Which of 11 crystals of space group I-4 has a Grüneisen parameter of 0.49, within 0.01? We calculated the Grüneisen parameter with PBEsol in VASP 6.6.1, one candidate at a time.

The table below lists the bulk modulus of each candidate from earlier calculations.

| candidate | bulk modulus (GPa) |
|---|---|
| HfSnTe4 | 14.86 |
| BNO4 | 121.02 |
| BaW2PbO8 | 68.54 |
| AlPO4 | 18.72 |
| BAsO4 | 51.93 |
| In2CdSe4 | 29.12 |
| Al2HgS4 | 40.87 |
| HfSnSe4 | 13.90 |
| BPO4 | 56.16 |
| HfSnS4 | 11.20 |
| Ga2CdS4 | 41.24 |

Among crystals of space group I-4, a higher bulk modulus mostly goes with a larger Grüneisen parameter, according to earlier results. This trend guided the search.

We began with Ga2CdS4, which gives 0.58. To lower the result, we chose In2CdSe4, whose bulk modulus is lower (29.12 GPa). This gives 0.58. The result exceeds the target. AlPO4, with its lower bulk modulus of 18.72 GPa, gives 0.49. This is the crystal that was sought.